**Locating the strain along [100] under uniaxial stress at which ZnBe3O4 (Amm2) reaches a target minimum direct gap**

Using G0W0@PBE in VASP, we look for the strain along [100] under uniaxial stress at which the minimum direct gap of ZnBe3O4 (Amm2) equals 5.881 eV to within 0.005 eV. The crystal structures had been relaxed with PBE before these calculations. Keep in mind that calculations can be run only at -2.25, -1.5, -0.75 and 0 %, so the answer has to be one of these settings.

At 0 %, the first calculation gives 5.910 eV. Because the first run already sat at the end of the range and came out too high, every remaining setting lies on one side of it. We therefore continued with −0.75 % and obtained 5.880 eV. Since this is within the tolerance, we stop here.